Bi2SeO2 (I4/mmm): setting the lattice parameter a through the choice of share of Bi replaced by Y

To find the share of Bi replaced by Y at which Bi2SeO2 (I4/mmm) has a lattice parameter a of 3.8386 Å (within 0.0040 Å), I ran a series of PBEsol calculations in the unnamed code. Calculations can only be run at the following settings: 0, 25, 50, 75 and 100 %.

At 25 %, the calculation gives 3.8502 Å. That is too high, and a single run does not show which way to go, so the next run was at 75 %. It gave 3.8088 Å. A straight line through the last two runs reaches the target at about 39 %. The nearest available setting is 50 %, which gave 3.8369 Å. This lies within the tolerance, so the search ends here.